**Searching crystals that contain beryllium for a crystal with a target effective hole mass**

Among 9 crystals that contain beryllium, I searched for one whose effective hole mass is 0.386 mₑ to within 0.007 mₑ. Each candidate was calculated separately with GLLB-SC in GPAW 26.7.0. Before these calculations, I relaxed all structures with PBEsol.

The table below gives the band gap of each candidate, taken from earlier calculations.

\begin{tabular}{lrr}
\hline
candidate & structure & band gap (eV) \\
\hline
BaBeTe2 & R-3m & 1.6 \\
BeTe & zinc blende & 3.1 \\
ZnBeTeSe & P3m1 & 2.3 \\
Be2Cd4Te5Se & Pmm2 & 1.9 \\
BeS & zinc blende & 4.9 \\
BeCd3Se2S2 & P3m1 & 2.0 \\
BeHgS2 & P-4m2 & 2.2 \\
BeSe & zinc blende & 4.2 \\
BeCdSeS & R3m & 3.4 \\
\hline
\end{tabular}

Earlier results for crystals that contain beryllium link the two properties: a larger band gap mostly means a larger effective hole mass. I pick the candidate accordingly.

1. I started with ZnBeTeSe and obtained 0.322 mₑ.
2. To bring the value up, I picked BeTe, with a larger band gap (3.1 eV), and got 0.295 mₑ.
3. Contrary to the rule of thumb, BeTe lies further from the target. The band gap is evidently not all that counts, and I went on with further candidates. Since the value falls short of the target, I took BeSe, whose band gap is larger at 4.2 eV. The result was 0.384 mₑ.

This is the crystal the search was meant to find, and no further candidates need checking.